This search looks for the biaxial strain in the (0001) plane at which the volume per atom of Al2Ga3SbAs4 (R3m) equals 24.2 Å³, with a tolerance of 0.1 Å³. The calculations are done with LDA in CP2K. Only the settings 0, +0.8, +1.6 and +2.4 % can be computed.

The first run, at 0 %, gives 23.4 Å³. The current result is too low, and stretching a crystal usually gives it more volume. This points to +0.8 % as the next setting. The run there gives 23.7 Å³. The last two runs, joined by a straight line, meet the target near +2.13 %. Of the available settings, +2.4 % is closest. It gives 24.2 Å³. The target was 24.2 Å³. This result is within the tolerance, so no further run is needed.